Our question concerns Ag2Se (antifluorite): what biaxial strain in the (001) plane brings its strain normal to the plane to 2.493 %, give or take 0.400 %? To find out, we run PBE calculations in the unnamed code. The calculations in this exercise can only be run at the following settings: -2.4, -1.2, +1.2 and +2.4 %.

We begin with a run at +1.2 %, which gives -2.194 %. Since the value is too low and a crystal that is stretched in a plane usually gets thinner across it, there is no need to test settings on the other side. The next run, at -2.4 %, produces 4.586 %. If we draw a straight line through the two most recent results, it meets the target near -1.3 %. We therefore run at -1.2 %, the closest setting we can use, and get 2.288 %. Since the value now falls within the tolerance, no further runs are needed, and the search finishes after three runs.

The runs discussed so far are summarised below, in the sequence in which they were performed.

```
strain (%)	normal strain (%)
1.2	-2.194
-2.4	4.586
-1.2	2.288
```